The aim was to find the biaxial strain in the (100) plane for which the density of W2Mo2TeSe7 (Cm) equals 7.866 g/cm³ to within 0.010 g/cm³. To this end, rVV10 calculations were run with the unnamed plane-wave code. The accessible settings are restricted to -0.75, 0, +0.75 and +1.5 %, and no runs are possible at any other value.

The first run, at 0 %, gave 7.781 g/cm³.

A value that is too low has been obtained up to this point. Since stretching a crystal usually lowers its density, the setting -0.75 % is selected next, and the result is 7.870 g/cm³.

The tolerance is met, and the search is concluded with two runs in total.